Among 9 crystals that contain rubidium, we look for one whose Debye temperature equals 351.15 K within 5.00 K. VASP 6.6.1 calculates the Debye temperature at the PBEsol level for one candidate at a time.

We already know the volume per atom of each candidate from earlier calculations, listed here.

\begin{tabular}{lr}
\hline
candidate & volume per atom (Å³) \\
\hline
RbLiI2 (P4/mmm) & 39.7 \\
RbKPtCl6 (F-43m) & 26.1 \\
CsRbPt3S4 (Fmm2) & 25.7 \\
Rb2Ca2SbAs (P4mm) & 37.0 \\
RbK3Cl4 (Pm-3m) & 31.8 \\
Rb4I3Cl (Pm-3m) & 45.9 \\
RbKF2 (P4/mmm) & 20.5 \\
Rb2KTaNb2O9 (P3m1) & 13.1 \\
RbAg3Cl4 (Pm-3m) & 23.4 \\
\hline
\end{tabular}

Within crystals that contain rubidium, a larger volume per atom mostly means a lower Debye temperature, as earlier results show. This trend steers the selection. First, RbKPtCl6 yields 165.19 K. The result falls short of the target. We move to a smaller volume per atom and take RbKF2 (20.5 Å³), which yields 267.84 K. The linear estimate from the last two results points to a volume per atom near 16.0 Å³. We take Rb2KTaNb2O9 (13.1 Å³), the nearest of those left, and get 351.98 K. The result lies within the tolerance, so this is the crystal we look for, found after three runs.